Task: tune the biaxial strain in the (001) plane until Mn2CuAgSb2 (P-4m2) has a volume per atom of 17.736 Å³, within 0.020 Å³. All runs are PBEsol in VASP. The available settings are limited to -0.75, 0, +0.75 and +1.5 %, and the answer must be sought among these.

Starting point +1.5 %, result 17.867 Å³.

+0.75 % is the next setting to try, since the current value is too high and stretching a crystal usually gives it more volume. It comes out at 17.730 Å³.

That is within the tolerance, so the search stops here after two runs.

Between the runs, interpolation gives about +0.783 % for exactly 17.736 Å³.